Problem: find the pressure for which the lattice parameter a of Tl3AsSe3 (R3m) equals 10.0226 Å within a tolerance of 0.0300 Å. Calculations use PBE in CP2K 2026.2. Consider only 0, 1, 2 and 3 GPa, since runs at any other setting are not possible here.

We begin at 0 GPa and obtain 10.2579 Å.

The current result is too high. It is known that pressure usually shortens the lattice parameters. The search therefore moves to 1 GPa, which gives 10.0256 Å.

This lies within the tolerance, and the search ends.